## Finding the strain along [001] under uniaxial stress that gives MgS (rock salt) the band gap I want

The aim is to locate the strain along [001] under uniaxial stress for which the band gap of MgS (rock salt) comes to 2.91 eV within 0.01 eV, using revPBE+D3(BJ) in GPAW. Keep in mind that the available settings are limited to 0, +1, +2 and +3 %.

The first run, at 0 %, gives 3.03 eV.
The first run used the setting at the very end of the range, and its result was too high, so the search continued with the settings on the only side left, beginning with +2 %. It gave 2.91 eV.
That meets the target within the tolerance, so we can stop here.